The question addressed here is which of 12 crystals that contain lead reaches a minimum direct gap of 1.5 eV, allowing a deviation of 0.1 eV. Candidates were calculated singly with PBE in GPAW 26.7.0 with local orbitals. All calculations start from structures relaxed with PBEsol. The following table gives the previously known mean atomic mass for every candidate.

| candidate | mean atomic mass (u) |
|---|---|
| CaZrHfPbO6 (I-4) | 61.3 |
| PbSe (rock salt) | 143.1 |
| MgZrHfPbO6 (I-4) | 59.7 |
| CsPbBr3 (cubic perovskite) | 116.0 |
| ScTaPb2O6 (Fm-3m) | 73.6 |
| Pb6SeS5 (P-3m1) | 123.5 |
| SiPbC2 (P3m1) | 64.8 |
| Pb2TeS (P3m1) | 143.5 |
| TaPb2AsO6 (Amm2) | 76.6 |
| CaTi2PbO6 (Pmm2) | 43.9 |
| Pb3TeSe2 (P2_1/m) | 151.2 |
| Pb2TeSe (R-3m) | 155.2 |

Among crystals that contain lead, a higher mean atomic mass has in earlier results mostly gone together with a smaller minimum direct gap, and the search makes use of this.

1. The first candidate is MgZrHfPbO6, whose minimum direct gap comes out as 3.2 eV.
2. The value lies above the target. CsPbBr3, whose mean atomic mass is higher at 116.0 u, is therefore calculated next and gives 1.5 eV.

Since the value is within the tolerance, this crystal is identified as the one sought, and no further candidates need to be examined.